### Control of transverse strain in HfTi2CN2 (Imm2) by strain along [100] under uniaxial stress

The aim is to find the strain along [100] under uniaxial stress at which HfTi2CN2 (Imm2) has a transverse strain of 0.232 %, within 0.020 %. The transverse strain is calculated with PET-OMAD-S in UPET. The available settings are limited to -1, -0.5, +0.5 and +1 %.

At +1 %, the first run yields −0.232 %.

Given that a crystal that is stretched in one direction usually shrinks across it and that the present value is too low, the next run uses −0.5 %. Its result is 0.117 %.

A straight line through the last two runs reaches the target at about −0.99 %. The nearest available setting is −1 %, which gives 0.233 %.

With this result inside the tolerance, the search is complete after three runs.